Task: find, among 10 crystals of two elements, a crystal whose transverse speed of sound is 3.12 km/s (tolerance 0.06 km/s). Method: LDA, program: GPAW 26.7.0, one candidate per run. The candidates, with their known mean atomic mass:

| candidate | mean atomic mass (u) |
|---|---|
| CaIn (CsCl type) | 77 |
| NbW3 (P4/mmm) | 161 |
| Ag3Sn (Cu3Au type) | 111 |
| ScCd (CsCl type) | 79 |
| Ge7C (P-43m) | 65 |
| CdSe (wurtzite) | 96 |
| Si3As4 (P-43m) | 55 |
| Cd3Ni (Cu3Au type) | 99 |
| PbTe (rock salt) | 167 |
| ZnSe (zinc blende) | 72 |

For crystals of two elements, earlier results indicate that the transverse speed of sound is mostly lower where the mean atomic mass is higher. The choice of candidates follows this trend.

ZnSe is calculated first and gives 2.38 km/s. Too low. Next is a crystal with a lower mean atomic mass, namely Si3As4 (55 u), which gives 3.15 km/s. This crystal meets the target 3.12 km/s within the tolerance, so it is the one sought. The search ends after two runs.